For Si2GeSnO8 (Imm2), I want to know at which pressure the density equals 5.445 g/cm³ to within 0.020 g/cm³. I run SevenNet 0.13.0 with SevenNet-0 at a series of settings to find out. I have set up calculations at 0, 5, 10 and 15 GPa only. Settings between these values are not possible.

At 10 GPa I get 5.683 g/cm³. The value so far was too high. Since pressure raises the density, I moved to 5 GPa, on the side this points to, and obtained 5.562 g/cm³.

On a linear estimate through the last two runs, the target lies at about 0.2 GPa. I used 0 GPa, the nearest available, and obtained 5.434 g/cm³. Since this is within the tolerance, no further runs were needed.